**Which of the crystals of the NiAs type that contain tin reaches a wanted minimum optical phonon frequency**

Using PET-MAD-S 1.6 in UPET, I calculate the minimum optical phonon frequency of 9 crystals of the NiAs type that contain tin one at a time until one gives 100.32 cm⁻¹ within 2.00 cm⁻¹. Each candidate's mean atomic mass is known beforehand and appears below.

```
candidate  mean atomic mass (u)
GaSn                      94.22
PtSn                     156.90
InSn                     116.76
PdSn                     112.56
RhSn                     110.81
CuSn                      91.13
AlSn                      72.85
NiSn                      88.70
SnPb                     162.95
```

For crystals of the NiAs type that contain tin, a higher mean atomic mass has mostly gone with a lower minimum optical phonon frequency in earlier results, and this guided my choice.

1. PtSn comes first, and its minimum optical phonon frequency is 80.89 cm⁻¹.
2. That is too low, so I take a crystal with a lower mean atomic mass next: InSn, with 116.76 u. It gives 75.22 cm⁻¹.
3. The result for InSn moved away from the target, against the rule of thumb, so the mean atomic mass is not all that counts. I continue the search. To bring the value up, I pick CuSn, with a lower mean atomic mass (91.13 u), and get 101.15 cm⁻¹.

With this result, the search is complete. This is the crystal I was after.